The aim here is to find the thickness of a film with (100) faces at which Cs2TiIBrCl4 (I4mm) has a band gap of 1.653 eV, give or take 0.020 eV, using calculations with r2SCAN in the unnamed plane-wave code. Each structure had first been relaxed with LDA, a separate method from that used for the calculations themselves. The calculations can only be run at a fixed set of settings, however: 3.7, 7.4, 11.1 and 14.8 Å.

The first run, at 3.7 Å, gives 1.927 eV.

The search began at an extreme setting, and the result came out too high. That leaves settings on one side only. Trying 7.4 Å next gives 1.859 eV.

Since the last step helped but did not reach the target, the following run is further along, at 11.1 Å, with a result of 1.642 eV.

This falls within the tolerance of the target, and the search ends after three runs.